# The biaxial strain in the (010) plane that gives ZrTiPb2O6 (Pmm2) a chosen volume per atom

The target is a volume per atom of 14.083 Å³ for ZrTiPb2O6 (Pmm2), within 0.050 Å³. The setting to vary is biaxial strain in the (010) plane. Each run uses PBE in Quantum ESPRESSO 7.5. The settings at which a calculation may be performed are restricted to -2.4, -1.2, 0, +1.2 and +2.4 %.

The first result is 14.342 Å³. It comes from the run at 0 %. So far the result was too high. It is known that stretching a crystal usually gives it more volume. That pointed to -1.2 % as the next setting. The run gave 14.118 Å³. The target is 14.083 Å³, and this is within the tolerance. We stop here.